This section looks for the biaxial strain in the (001) plane that brings the strain normal to the plane of ZrO2 (P2_1/c) to 3.3 % within 0.3 %. Each run is a PET-OMAD-S calculation in UPET. The settings we are able to run are -3, -1.5, +1.5 and +3 %, and no others.

The first run, at −1.5 %, gives 1.8 %.

The result so far is too low. Since a crystal that is stretched in a plane usually gets thinner across it, the next run uses −3 %, which gives 3.2 %.

That falls within the tolerance, so the search is finished.